You wanted to know at which strain along [110] under uniaxial stress NbAlPb2O6 (P4/mmm) has a minimum direct gap of 0.87 eV, to within 0.01 eV. I ran PBE in VASP at several settings to find out. The setup allows runs at 0, +1, +2 and +3 %, but not at any other setting.

At +3 %, the first result was 0.84 eV. Because the starting run was at the edge of the settings and fell short, the candidates narrowed to one side. Running +2 % gave 0.87 eV. Since that falls inside the tolerance, no further runs were needed. In total it took two runs.